Which of the sheets that contain selenium has the electron affinity we want

Which of these 10 sheets that contain selenium has an electron affinity of 3.8 eV, within 0.1 eV? We find out by running PBE in VASP on one candidate at a time.

We know the band gap of every candidate from earlier calculations. The table shows them.

| candidate | band gap (eV) |
|---|---|
| GaBiTe2Se | 1.0 |
| Zr2Hf2Te3Se3S2 | 0.2 |
| SrSbSe3 | 1.3 |
| Mg2GeSe6S | 1.5 |
| In8Se5S3 | 1.5 |
| Ga6Te2SeS3 | 1.7 |
| Al2GaSe2S | 2.1 |
| ZrSn3Se8 | 0.2 |
| Bi2As4Te3Se6 | 0.7 |
| Hf4Se5S3 | 0.7 |

Among sheets that contain selenium, a larger band gap mostly goes with a smaller electron affinity, judging by earlier results. That guides our choice here.

The first candidate is GaBiTe2Se, which gives 4.4 eV. Too high. We move to a larger band gap and take Ga6Te2SeS3, whose band gap is 1.7 eV. It gives 4.0 eV. If we draw a straight line through the last two points, the target sits near a band gap of 2.0 eV. The closest remaining candidate is Al2GaSe2S, at 2.1 eV, and it gives 3.8 eV. Here we find it: this is the crystal we are after.